A value of the thickness of a film with (11-20) faces is sought for which Nb2MoCN2 (P-6m2) has a density of states near the Fermi level of 0.61 states/eV per atom, within 0.01 states/eV per atom. The density of states near the Fermi level is calculated with PBE using VASP. The available settings are restricted to 4.4, 5.9, 7.4 and 8.9 Å.

The search is begun at 5.9 Å, where 0.65 states/eV per atom is found. Too high a value is obtained, and with one run alone the direction cannot be judged. A second run at 4.4 Å gives 0.79 states/eV per atom. Moving this way led away from the target, so the next run is made at 8.9 Å, yielding 0.49 states/eV per atom. Since the target falls between the values obtained at 5.9 Å and 8.9 Å, a run is made at 7.4 Å, between them, giving 0.62 states/eV per atom. With this result inside the tolerance, the search is complete after four runs.

The calculations referred to above are collected in the table that follows, listed in sequence.

| thickness (Å) | DOS within 0.2 eV of the Fermi level (states/eV per atom) |
|---|---|
| 5.9 | 0.65 |
| 4.4 | 0.79 |
| 8.9 | 0.49 |
| 7.4 | 0.62 |